This section determines the biaxial strain in the (0001) plane at which BiBr3 (P6_322) has a mean nearest-neighbour distance of 2.8561 Å, within 0.0010 Å, using r2SCAN+D3(BJ) in VASP. At present, runs can be set up at -4.5, -3, -1.5 and 0 % only.

A first run at 0 % results in 2.8704 Å.
It is known that stretching a crystal usually moves its atoms apart. As the current value is too high, the next setting is -3 %, and it gives 2.8562 Å.
The target of 2.8561 Å is met within the tolerance, and no further runs are needed.